Picking one of the films with (110) faces by its ionisation energy

Our question: which of 17 films with (110) faces has an ionisation energy of 6.12 eV, within 0.20 eV? We calculate the ionisation energy for one candidate at a time, with PBE0@PBE in GPAW 26.7.0. A note on structures. These were relaxed with PBEsol before the calculations here. Before we start, here is the band gap of each candidate, taken from earlier calculations.

| candidate | crystal structure | film | band gap (eV) |
|---|---|---|---|
| BN(110) | – | 8 Å, B at the surface | 4.60 |
| SiS2(110) | I-42d | 13.3 Å | 4.26 |
| CdF2(110) | fluorite | 15.2 Å | 5.77 |
| Pb3TeSe2(110) | I4/mmm | 6.2 Å | 2.06 |
| AlIn2N3(110) | – | 11 Å, Al at the surface | 1.80 |
| Y2Si2O7(110) | C2/m | 5.4 Å | 6.22 |
| InAlN2(110) | I-42d | 6.6 Å | 2.75 |
| Cs2PtBr6(110) | Fm-3m | 11.3 Å | 3.11 |
| SiCO4(110) | C222_1 | 13.3 Å | 5.95 |
| In2AsP(110) | – | 9 Å, P at the surface | 2.13 |
| ZnTe(110) | zinc blende | 17.3 Å | 3.20 |
| Ta2O5(110) | Cmmm | 3.7 Å | 5.44 |
| In2PN(110) | – | 8 Å, N at the surface | 0.84 |
| ZnCdTe2(110) | I-42d | 6.7 Å | 3.00 |
| AlP(110) | zinc blende | 17.4 Å | 2.47 |
| ZrHfO4(110) | I4_1/a | 5.4 Å | 5.49 |
| SnSiO4(110) | C222_1 | 10.2 Å | 5.00 |

We can use a trend seen in films with (110) faces. Those with a larger band gap mostly have a higher ionisation energy. We begin with In2PN(110). Its calculated ionisation energy is 5.66 eV. To bring the value up, the next candidate has a larger band gap: Pb3TeSe2(110) (2.06 eV). The result is 4.90 eV. The value for Pb3TeSe2(110) went the wrong way. A rule of thumb is only a tendency. Clearly the band gap is not the whole story. We keep searching. Since the value is too low, a crystal with a larger band gap is chosen next. This is ZnTe(110), with 3.20 eV, and it gives 6.02 eV. This crystal is the one we were looking for.